## Screening crystals that contain chromium by band gap

The aim is to identify, among 12 crystals that contain chromium, a crystal with a band gap of 4.39 eV within 0.20 eV, calculating the band gap of one candidate after another with HSEsol in VASP. Structural relaxation was done separately, with PBEsol, prior to the calculations reported here.

For each candidate, the table gives the mean atomic mass, which is known in advance.

| candidate | mean atomic mass (u) |
|---|---|
| Na4CrSO8 (Amm2) | 21.71 |
| Li2CrSe2 (P-4m2) | 44.76 |
| SrCr7O12 (Im-3) | 32.18 |
| LiCrS2 (P-3m1) | 30.76 |
| Mg2CrSO8 (Amm2) | 21.72 |
| Cr2CdSe4 (spinel) | 76.04 |
| CrSi2 (P6_422) | 36.06 |
| CrO2 (P4_2/mnm) | 28.00 |
| CrSe (NiAs type) | 65.48 |
| Cr2O3 (R-3c) | 30.40 |
| Na2CrO4 (Cmcm) | 23.14 |
| Cr2Te3 (P-31c) | 97.36 |

Earlier results for crystals that contain chromium point to a tendency for the band gap to be smaller when the mean atomic mass is higher, and the search makes use of this. First to be calculated is Cr2CdSe4, which comes out at 1.26 eV. Since the result lies below the target, the next candidate should have a lower mean atomic mass. The crystal SrCr7O12, with 32.18 u, gives 0.00 eV. The rule of thumb fails for SrCr7O12, whose result lies further from the target than before. Evidently the mean atomic mass is not the only factor, and the search proceeds. As the result is too low, the search moves to a lower mean atomic mass and takes Na4CrSO8 (21.71 u), which comes out at 4.21 eV. This result lies within the tolerance, and the crystal is the one sought.